## Finding the share of Si replaced by Ge that gives ZrHfCo4Si4 (Cmmm) a chosen density

We want to find the share of Si replaced by Ge at which ZrHfCo4Si4 (Cmmm) has a density of 9.33 g/cm³, with a tolerance of 0.08 g/cm³. To do this, we run PBEsol calculations in VASP at several settings. Keep in mind that the search is limited to the settings 0, 25, 50, 75 and 100 %, because runs can only be carried out at these.

A first run at 0 % returns 7.86 g/cm³. We started at the edge of the range of settings. That result was too low, which left only the settings on one side as candidates. Of these, 25 % came next, with a result of 8.26 g/cm³.

Drawing a straight line through the last two results, we expect the target near 92 %. We take the closest setting we can, 100 %, and get 9.38 g/cm³. The value is within the tolerance, which completes the search after three runs.